The aim is to find, among 12 crystals of the CsCl type, one with a Fermi velocity of 3.14 ×10⁵ m/s, to within 0.20 ×10⁵ m/s. The Fermi velocity is calculated with PBE+SOC in Elk 10.4.9, one candidate at a time. Each structure had first been relaxed with PBEsol.

The mean atomic mass of each candidate is already known and is listed below.

| candidate | mean atomic mass (u) |
|---|---|
| SrHg | 144.1 |
| SrTl | 146.0 |
| HfRu | 139.8 |
| SrCd | 100.0 |
| MnAl | 41.0 |
| YAu | 142.9 |
| YMg | 56.6 |
| AlRu | 64.0 |
| LaAg | 123.4 |
| YCu | 76.2 |
| MnAu | 126.0 |
| ZrRu | 96.1 |

The choice is guided by earlier results for crystals of the CsCl type: where the mean atomic mass is higher, the Fermi velocity is mostly higher too.

A first calculation, for HfRu, gives 7.19 ×10⁵ m/s. That is too high. The next candidate has a lower mean atomic mass: MnAl (41.0 u), which gives 2.59 ×10⁵ m/s. Drawing a straight line through the last two points gives a mean atomic mass of roughly 52.8 u. Nearest among the rest is YMg (56.6 u), yielding 3.01 ×10⁵ m/s. The search ends with this crystal, which meets the target after three runs.